Out of 16 crystals that contain sulfur, the aim was to find one with a maximum zone-centre phonon frequency without LO shift of 214 cm⁻¹, allowing 10 cm⁻¹. Candidates were calculated one after another with PET-OMAD-S in UPET.

The mean atomic mass of each candidate was already known and was listed in the table below.

| candidate | structure | mean atomic mass (u) |
|---|---|---|
| Pt5S4 | P2_1/c | 122.63 |
| Zn3CdTeS3 | P3m1 | 66.54 |
| Si2Se3S | Fmm2 | 54.19 |
| WSnS5 | I4mm | 66.12 |
| La2S3 | P-3m1 | 74.80 |
| In2TeS | R-3m | 97.32 |
| Mg2ScTaS6 | Fm-3m | 46.69 |
| Ba5Se4S | Immm | 103.46 |
| Cd5Te2SeS2 | I-4m2 | 96.03 |
| ScPb2BiS6 | Fm-3m | 86.07 |
| MgSnPbS3 | I4mm | 74.40 |
| CsLiS | P4/nmm | 57.30 |
| NaInS2 | R-3m | 50.48 |
| Ti2P4S | P-6m2 | 35.96 |
| TiSnS4 | Imma | 49.14 |
| BaPb3Se2S2 | R-3m | 122.62 |

Earlier data on crystals that contain sulfur showed a higher mean atomic mass mostly paired with a lower maximum zone-centre phonon frequency without LO shift. The next candidate was chosen with this in mind.

Starting with ScPb2BiS6, we found a maximum zone-centre phonon frequency without LO shift of 389 cm⁻¹. The last value exceeded the target, so BaPb3Se2S2, with its higher mean atomic mass of 122.62 u, was calculated next, giving 208 cm⁻¹. The value was close enough to 214 cm⁻¹, and the search stopped with this crystal.